The aim is to find the number of layers at which the band gap of GaInSe2 (P-3m1) equals 0.570 eV, within a tolerance of 0.040 eV. The calculations use LDA in VASP. The crystal structures had been relaxed beforehand with PBE+D3(BJ). The set of settings at which calculations were possible is limited to 1, 2, 3 and 4 layers.

The first calculation, at 3 layers, gives 0.682 eV. As the value is too high and the direction of change is not yet known, a further calculation is performed at 2 layers. It gives 0.925 eV. This step proved to be in the wrong direction, and the next calculation is made on the other side, at 4 layers. The value obtained is 0.562 eV. Since this agrees with the target of 0.570 eV to within the tolerance, the search concludes after three runs.

A summary of all runs, in the sequence in which they were made, is provided below.

```
layers,band gap (eV)
3,0.682
2,0.925
4,0.562
```